The aim is a uniaxial stress of 3.778 GPa (tolerance 0.400 GPa) for Nb3AlPtMo3 (R3), to be reached by varying the strain along [0001] under uniaxial stress. Calculations use PET-OMAD-S in UPET. Calculations are available only at -2, -1, +1 and +2 %.

The search begins at -1 %, with a result of -2.123 GPa. The value obtained so far is too low. It is known that more stretching needs more tensile stress, so the search moves to +1 % and obtains 2.018 GPa. Linear estimation from the two latest runs gives about +1.9 %. The nearest available setting is +2 %, which returns 4.002 GPa. The search is complete after three runs, since this value matches the target within the tolerance.